Our task is to find the biaxial strain in the (010) plane for which the band gap of Cd2TeS (Cm) comes to 0.478 eV, allowing a deviation of 0.020 eV. The calculations are done with r2SCAN in VASP 6.6.1. Only a fixed set of settings is available for the runs, namely 0, +1, +2 and +3 %.

A first run at 0 % returns 0.582 eV. With the starting setting at one extreme and its result too high, the remaining options all lay in one direction. Following that direction, +1 % was run next and gave 0.477 eV. This meets the target within the tolerance, and the search stops here. All together, two runs were made. Interpolated between the runs we have, a value of exactly 0.478 eV lies at about +0.99 %.